# Tuning the shear modulus of TiB2 (P6/mmm) through the share of Ti replaced by Al

Using Quantum ESPRESSO at the PBEsol level, I search for the share of Ti replaced by Al that brings the shear modulus of TiB2 (P6/mmm) to 238 GPa, with a tolerance of 10 GPa. Only the settings 0, 33.3, 66.7 and 100 % could be computed, so the answer has to be chosen from among them.

A first calculation at 33.3 % results in 219 GPa. The value so far falls short of the target. To find the right direction, I make a second run at 0 % and find 270 GPa. No setting met the target. The target of 238 GPa lies between the results for 0 % and 33.3 %, which are neighbouring settings, but neither result is within the tolerance. The closest is 33.3 %, with 219 GPa. A linear interpolation between the two suggests the target would be reached at about 21 %.